Calculations with PBEsol in GPAW are run on one candidate at a time to find which of 9 films with (001) faces that contain germanium has a work function of 4.551 eV, within 0.040 eV. Below is the mean nearest-neighbour distance of each candidate, taken from earlier calculations.

```
candidate	crystal structure	film	mean nearest-neighbour distance (Å)
Hf3Co2Ge3(001)	Cmcm	19.7 Å	2.49
CoPdSiGe(001)	P2_1	9.4 Å	2.35
TiSiGe(001)	P2/c	4.3 Å	2.51
TaGe2(001)	Fddd	4.4 Å	2.62
HfGe2(001)	Cmcm	9.4 Å	2.64
Ta3Si2Ge4(001)	C222	20.0 Å	2.61
MoGe2(001)	Pnma	17.1 Å	2.57
HfVGe(001)	–	7 Å, Ge at the surface	2.64
AlMoGe(001)	–	8 Å, Al at the surface	2.61
```

Among films with (001) faces that contain germanium, a larger mean nearest-neighbour distance has mostly gone with a smaller work function in earlier results. The choice follows this.

Starting with HfVGe(001), the calculated work function is 3.334 eV.

The last result is too low, so a crystal with a smaller mean nearest-neighbour distance comes next: CoPdSiGe(001), at 2.35 Å. It gives 4.662 eV.

The last result is too high, so a crystal with a larger mean nearest-neighbour distance comes next: Hf3Co2Ge3(001), at 2.49 Å. It gives 4.532 eV.

Close enough to 4.551 eV, so this crystal is the one looked for.